A search of films with (11-20) faces for a given surface energy

The target is a surface energy of 1.213 J/m², within 0.060 J/m². The candidates are 12 films with (11-20) faces. They are calculated one after the other with PET-OMAD-S+D3(BJ) in UPET 0.3.1. The table lists the mean nearest-neighbour distance of each candidate from earlier calculations.

```
candidate	crystal structure	film	mean nearest-neighbour distance (Å)
GaCuTeS(11-20)	R3m	6.0 Å	2.2952
Al2Ga3P5(11-20)	R3m	5.8 Å	2.3219
Ga2InAs2P(11-20)	P3m1	8.1 Å	2.4078
Al2InSb3(11-20)	P3m1	4.4 Å	2.6498
AlGaInP3(11-20)	P3m1	8.0 Å	2.3542
Sc2AlInN4(11-20)	P3m1	3.5 Å	1.9390
Zn4CdTe2Se3(11-20)	R3m	6.2 Å	2.4647
GaAlN2(11-20)	P3m1	4.8 Å	1.8407
ZnCdSeS(11-20)	R3m	6.1 Å	2.3455
AlGaPN(11-20)	P3m1	3.5 Å	1.9227
GaInN2(11-20)	R-3m	7.9 Å	2.0854
AlP(11-20)	wurtzite	15.5 Å	2.3321
```

Among films with (11-20) faces, those with a larger mean nearest-neighbour distance mostly have a lower surface energy. We use this trend to choose the next candidate.

We start with Al2InSb3(11-20), which gives 0.693 J/m². This is too low. The next candidate should have a smaller mean nearest-neighbour distance. Zn4CdTe2Se3(11-20), at 2.4647 Å, gives 0.543 J/m². Contrary to the rule of thumb, Zn4CdTe2Se3(11-20) moved the result away from the target. The mean nearest-neighbour distance does not account for everything. More candidates follow. Since the result is too low, the next choice is Al2Ga3P5(11-20), with a smaller mean nearest-neighbour distance of 2.3219 Å. The calculation gives 1.266 J/m². This crystal meets the target. No further candidates are needed.